# Searching crystals that contain copper for a chosen Debye temperature

We search 14 crystals that contain copper for a Debye temperature of 240.2 K, within 8.0 K. Candidates are calculated one by one with SevenNet-0 in SevenNet 0.13.0.

The mean atomic mass of every candidate is known in advance. It is listed below.

| candidate | mean atomic mass (u) |
|---|---|
| CoCu (R-3m) | 61.2 |
| NiCuRu (P3m1) | 74.4 |
| Cu3AgPt (R3m) | 98.7 |
| Ni5Cu3 (R-3m) | 60.5 |
| LaGdCu2O4 (C2/m) | 60.9 |
| LaYCu2O4 (C2/m) | 52.4 |
| Cs2CuAuO2 (C2/m) | 93.1 |
| Al5CoCuIrRu2 (Pm) | 65.2 |
| In7Cu4Sb (R3m) | 98.3 |
| CdCuW2O8 (P2) | 56.0 |
| NiCu2Sn (Amm2) | 76.1 |
| Co2CuPd (P4mm) | 72.0 |
| InNiCuPd (Pmmm) | 85.9 |
| Zn2CuGeO4 (R3m) | 41.4 |

Earlier results on crystals that contain copper show mean atomic mass and Debye temperature moving in opposite directions in most cases. So a higher mean atomic mass points to a lower Debye temperature. The first calculation, for CdCuW2O8, gives a Debye temperature of 288.1 K. This lies above the target. We move to a higher mean atomic mass and pick Al5CoCuIrRu2 (65.2 u). It gives 353.4 K. The result for Al5CoCuIrRu2 went the wrong way. The mean atomic mass does not fully control the result. The search continues. We need to come down, so we choose Cs2CuAuO2, whose mean atomic mass is higher, at 93.1 u. This gives 122.5 K. With a straight line through the last two results, we expect the target near a mean atomic mass of 78.9 u. We take NiCu2Sn (76.1 u) and get 245.1 K. That matches the target of 240.2 K. The search ends here.